**The share of Co replaced by Ni needed for a given distance to the site's neighbours of FeCo (C2/m)**

Here I looked for the share of Co replaced by Ni that gives FeCo (C2/m) a distance to the site's neighbours of 2.4836 Å, allowing a deviation of 0.0006 Å. All runs used MACE-MPA-0 in MACE. One thing to be aware of is that the setting cannot be varied freely. Runs are possible at 0, 8.33, 12.5 and 25 % and at no other values.

A first run at 8.33 % gives 2.4785 Å. The value is too low, but a single run cannot show which way the setting should change. A second run at 25 % gives 2.4834 Å. This result is within the tolerance, which ends the search.